The task is to locate the biaxial strain in the (010) plane for which the volume per atom of MgZnO2 (Pm) equals 11.970 Å³, with a tolerance of 0.020 Å³. All runs use PET-OMAD-S in UPET 0.3.1. Because the runs were restricted to -1, 0, +1 and +2 %, intermediate settings are not considered here.

For the first run, at -1 %, the value obtained is 11.759 Å³. Given that stretching a crystal usually gives it more volume, and that the present value is too low, the setting +1 % follows. Its result is 11.982 Å³. With this value inside the tolerance, no further runs are needed. An interpolation between the calculated points places exactly 11.970 Å³ at about +0.89 %.